## Screening crystals of four elements for a wanted band gap

Goal: among 11 crystals of four elements, find one whose band gap is 1.16 eV, allowing 0.20 eV either way. We run r2SCAN in GPAW for one candidate at a time. We relaxed the structures with PBE first and then ran the calculations on them.

We already have the mean atomic mass for each candidate, so we list it here:

| candidate | structure | mean atomic mass (u) |
|---|---|---|
| Si2GeSnO8 | P1 | 31.29 |
| Ga2SbAsP2 | Imm2 | 66.35 |
| K2Mg2SbP | P3m1 | 46.59 |
| ZrHfCu2Si4 | P4mm | 63.64 |
| CuPtAsI | P3m1 | 115.11 |
| LiScBi2O7 | C2 | 52.90 |
| CsRbHfF6 | P3m1 | 56.76 |
| SrYGaO4 | I4mm | 44.32 |
| K3Cr2CuO8 | P-3m1 | 29.49 |
| In4SbAsP2 | P-42m | 89.74 |
| Cs6CdNiO2 | P-6m2 | 100.06 |

Earlier results for crystals of four elements show that those with a higher mean atomic mass mostly have a smaller band gap. We use that to pick the next candidate.

We start with Si2GeSnO8, which gives 3.58 eV.

Too high, so the next candidate should have a higher mean atomic mass. We take LiScBi2O7 (52.90 u) and get 1.13 eV.

The result falls inside the tolerance, so this crystal is the one we were after.